Using r2SCAN in VASP 6.6.1, we look for the pressure at which the volume per atom of AlGa6Sb7 (Imm2) equals 27.6 Å³ to within 0.1 Å³. Keep in mind that calculations are available only at 0, 1.5, 3 and 6 GPa, so the answer has to be one of these settings.

Starting at 0 GPa, we find 29.0 Å³. So far the result is too high. Recall that pressure lowers the volume per atom. Following that, we try 1.5 GPa next and obtain 28.2 Å³.

A linear estimate from the last two points puts the target near 2.6 GPa. We take the closest setting, 3 GPa, and obtain 27.6 Å³. This is within the tolerance, so the search stops here.

The following table gathers every run from the steps above, in the order they were made.

```
pressure (GPa),volume per atom (Å³)
0,29.0
1.5,28.2
3,27.6
```